### Finding a target volume per atom among crystals that contain titanium

We search 13 crystals that contain titanium for a volume per atom of 16.0 Å³ within 0.2 Å³, running PET-MAD-S 1.6 in UPET on one candidate after another. The mean atomic mass is known beforehand for each candidate:

| candidate | mean atomic mass (u) |
|---|---|
| ZrTi4N5 (Immm) | 35 |
| TiB (Pnma) | 29 |
| Ti2TaSi3C6 (P3m1) | 36 |
| TiNbB2 (P4/mmm) | 41 |
| Sr2Ti3PbO9 (P4/mmm) | 45 |
| Ti2GeSnC2 (P3m1) | 52 |
| Ti2SiGe (P2/m) | 49 |
| TiWSi2Ge2 (F222) | 72 |
| Ti7Nb (Im-3m) | 53 |
| TiSiGe (P2/c) | 50 |
| KTiCuN2 (P-4m2) | 36 |
| Ba2SrTi3O9 (Pm) | 43 |
| TiW7 (P-4m2) | 167 |

Among crystals that contain titanium, those with a higher mean atomic mass mostly have a larger volume per atom, according to earlier results. We use this to choose the next candidate.

We start with TiWSi2Ge2, which gives 14.5 Å³. Too low. The next choice is TiW7, with a higher mean atomic mass of 167 u, and it returns 16.2 Å³. The result lies within the tolerance, so this is the crystal we look for, found after two runs.